### Selecting among films that contain selenium by ionisation energy

The search looks among 12 films that contain selenium for one with an ionisation energy of 5.98 eV, within 0.09 eV. Candidates are calculated one by one with HSE06@PBE in GPAW. Before these calculations, all structures had been relaxed with r2SCAN.

For each candidate, the band gap is known from earlier calculations:

| candidate | crystal structure | film | band gap (eV) |
|---|---|---|---|
| Zn3SeS2(11-20) | P3m1 | 3.9 Å | 3.826 |
| Mg3Se2S(10-10) | P-3m1 | 6.6 Å | 1.735 |
| MgZn2Se3(010) | Imm2 | 18.3 Å | 2.860 |
| KHgSe(001) | C2/m | 14.5 Å | 1.393 |
| Cd2TeSe(100) | Pmn2_1 | 6.7 Å | 2.170 |
| ZnCdSe2(11-20) | P3m1 | 8.3 Å | 2.601 |
| BaSe(110) | rock salt | 13.9 Å | 2.544 |
| ZnCdTeSe(11-20) | R3m | 8.6 Å | 2.244 |
| ZrSeO(100) | P4/nmm | 7.3 Å | 2.200 |
| ZnCd2Se2S(100) | I-4m2 | 8.4 Å | 2.369 |
| KSeCN(010) | Pbcm | 6.7 Å | 4.696 |
| SrMgSe2(110) | P4/mmm | 8.9 Å | 1.804 |

The choice among films that contain selenium is guided by earlier results. Within films that contain selenium, a larger band gap mostly comes with a higher ionisation energy. Mg3Se2S(10-10) comes first and gives an ionisation energy of 4.88 eV. The result falls short of the target. MgZn2Se3(010), whose band gap is larger at 2.860 eV, follows and gives 6.68 eV. By a straight line through the two latest results, the target lies near a band gap of 2.423 eV. The nearest remaining candidate is ZnCd2Se2S(100), with 2.369 eV, which gives 6.34 eV. Linear estimation places the target at a band gap near 1.849 eV. Among the candidates left, SrMgSe2(110) lies nearest, at 1.804 eV, and its result is 5.10 eV. A straight line through the last two points suggests a band gap of about 2.205 eV, so ZrSeO(100), with 2.200 eV, is next. It gives 5.55 eV. With the value too low, the next candidate is ZnCdTeSe(11-20), with a larger band gap (2.244 eV). It yields 5.99 eV. The search ends with this crystal, which meets the target of 5.98 eV after six runs.